**Selecting from crystals that contain molybdenum by minimum direct gap**

Among 9 crystals that contain molybdenum, we seek one with a minimum direct gap of 1.147 eV ± 0.030 eV, computing candidates in turn with PBE using PySCF. All crystal structures had been relaxed with PBE+D3(BJ) prior to these calculations. Each candidate's mean atomic mass is available beforehand:

```
candidate    structure  mean atomic mass (u)
WMo2S6              Cm                 63.12
Mo2Se3S           P2/m                 76.81
Mo4Te2Se3S3       P3m1                 81.01
Mo2Te3Se          P3m1                108.95
WMoS4            P-6m2                 68.01
Mo2TeSe3          P3m1                 92.74
MoSeS              R3m                 68.99
W3MoS8           P-6m2                 75.33
WMoSe4            Pmma                 99.28
```

Guided by earlier results, in which crystals that contain molybdenum with a higher mean atomic mass mostly show a smaller minimum direct gap, the search proceeds accordingly.

1. First, Mo4Te2Se3S3 is calculated: 0.591 eV.
2. This is too low, so a crystal with a lower mean atomic mass follows: WMoS4 (68.01 u), giving 1.553 eV.
3. A straight line through the last two results puts the target at a mean atomic mass of about 73.50 u. Of the remaining candidates, W3MoS8 (75.33 u) comes nearest and gives 1.503 eV.
4. Too high. A higher mean atomic mass is needed, so Mo2Se3S (mean atomic mass 76.81 u) is calculated, giving 1.127 eV.

This is the crystal sought, found after four runs.